The aim is to find the thickness of a film with (11-20) faces at which the mean nearest-neighbour distance of NbMoN2 (P-6m2) reaches 2.1018 Å, within 0.0040 Å. This is determined by a series of PBE calculations in VASP. Calculations are available only at the following settings: 4.4, 5.9, 7.4 and 8.9 Å.

The initial setting is 4.4 Å. This gives 2.0199 Å. The first run lay at the limit of the available settings, and its value is too low. Of the settings left, 5.9 Å is taken next. The result is 2.0765 Å.

The last step brought the value closer but fell short, so the setting is advanced to 7.4 Å. The result is 2.0910 Å. The last step moved in the right direction but not far enough. The next run is therefore made further on, at 8.9 Å, and gives 2.0999 Å. The result lies within the tolerance, so the search is concluded.